Reaching a chosen lattice parameter c in Hf3Co2Si3 (Cmcm) by adjusting share of Co replaced by Ni

Calculations with r2SCAN+rVV10 in the unnamed plane-wave code are used to determine the share of Co replaced by Ni at which the lattice parameter c of Hf3Co2Si3 (Cmcm) comes to 12.6836 Å, within a tolerance of 0.0070 Å. The settings available for the runs are limited to 0, 25, 50, 75 and 100 %.

The first run, at 75 %, gives 12.7649 Å. The result is too high, but a single run leaves the direction open. A second calculation at 50 % gives 12.7353 Å. If the last two results are joined by a straight line, the target falls at about 6 %. The closest setting on offer is 0 %, which gives 12.6867 Å. This meets the target of 12.6836 Å within the tolerance, and so the search is finished.